## Screening crystals of four elements for a target elastic constant C12

Which of these 10 crystals of four elements has an elastic constant C12 of 52.92 GPa, within 4.00 GPa? The elastic constant C12 is calculated with PET-OMAD-S in UPET, one candidate at a time. The table below lists the mean nearest-neighbour distance of each candidate, as found in earlier calculations.

| candidate | structure | mean nearest-neighbour distance (Å) |
|---|---|---|
| ZrVWC2 | R3m | 2.13 |
| CaMg2SbN | P4/mmm | 2.41 |
| Si5Ge2SnC4 | P3m1 | 1.98 |
| ZrHfCN | P3m1 | 2.28 |
| ZrHfTiN3 | P3m1 | 2.19 |
| Al4SbAs2P | R3m | 2.45 |
| Al2In2SbAs3 | R3m | 2.56 |
| Mg2ZnCd4Se7 | R3m | 2.57 |
| YAl2GaN4 | I4/mmm | 2.04 |
| GeSnTeS | R3m | 2.79 |

Since earlier results for crystals of four elements show a larger mean nearest-neighbour distance mostly going with a lower elastic constant C12, the search follows that pattern when choosing candidates.

The search begins with ZrVWC2, at 113.16 GPa. Since that is too high, we pick Mg2ZnCd4Se7, whose mean nearest-neighbour distance is larger at 2.57 Å. Its result is 40.60 GPa. Going by a linear estimate through the last two results, the target needs a mean nearest-neighbour distance of about 2.50 Å. Next is Al4SbAs2P, closest at 2.45 Å, which gives 43.26 GPa. The result is below the target, so the next candidate should have a smaller mean nearest-neighbour distance. CaMg2SbN, with 2.41 Å, comes out at 60.86 GPa. This search comes up empty. The results from four runs and the selection rule put the wanted mean nearest-neighbour distance between 2.41 Å and 2.45 Å, and no remaining candidate has a value in that span. For reference, the closest was CaMg2SbN at 60.86 GPa.